The question addressed is which of 12 crystals of the CsCl type reaches a longitudinal speed of sound of 6.71 km/s, within 0.10 km/s. The longitudinal speed of sound is obtained candidate by candidate from MACE-MPA-0 calculations in MACE.

For all candidates, the mean atomic mass is available in advance, as shown below.

| candidate | mean atomic mass (u) |
|---|---|
| LiPd | 57 |
| LiPt | 101 |
| ScCu | 54 |
| FeSi | 42 |
| AlRu | 64 |
| FeRu | 78 |
| HfPt | 187 |
| ZrOs | 141 |
| TaNb | 137 |
| AlNi | 43 |
| HfCo | 119 |
| LiPb | 107 |

For crystals of the CsCl type, earlier results indicate that the longitudinal speed of sound is mostly lower where the mean atomic mass is higher. This trend is used to choose the next candidate.

The first calculation, for TaNb, gives 4.02 km/s.

Since the result is too low, the search moves to a lower mean atomic mass. The candidate AlRu, whose mean atomic mass is 64 u, gives 6.71 km/s.

This crystal therefore meets the target of 6.71 km/s, and the search concludes after two runs.